# Na (hcp): mean nearest-neighbour distance against share of Na replaced by Li

We search for the share of Na replaced by Li that brings the mean nearest-neighbour distance of Na (hcp) to 3.16 Å. The tolerance is 0.03 Å. All runs use r2SCAN in GPAW 26.7.0. We can run at 0, 33.3, 83.3 and 100 %. No other settings are possible.

The first run, at 0 %, gives 3.76 Å.

The first run sat at the edge of the available settings. Its value came out too high. All remaining candidates lie on one side, and 33.3 % is next. It yields 3.41 Å.

The last change was in the right direction. It was too small, so 100 % comes next. It yields 3.10 Å.

The last two runs, joined by a straight line, hit the target near 87 %. The closest available setting is 83.3 %, which gives 3.18 Å.

This result meets the target. The search stops after four runs.